We want to know at which biaxial strain in the (001) plane the mean nearest-neighbour distance of W (bcc) comes to 2.7156 Å, allowing a deviation of 0.0020 Å. Calculations with r2SCAN in the unnamed code give the answer. The runs can only be made at the following settings: -3, -2, -1 and 0 %.

At 0 %, the first run gives a value of 2.7440 Å.
We know that stretching a crystal usually moves its atoms apart. With the current value too high, this points to −2 % as the next setting, which gives 2.7223 Å.
Following a straight line through the last two points, the target should lie near −2.6 %. So the next run is at −3 %, the closest setting, and gives 2.7118 Å.
Here the search stops without success. The results for the neighbouring settings −3 % and −2 % fall on opposite sides of 2.7156 Å, and both miss the tolerance. The closer one is −3 %, at 2.7118 Å. A straight-line estimate between them gives about −2.6 %.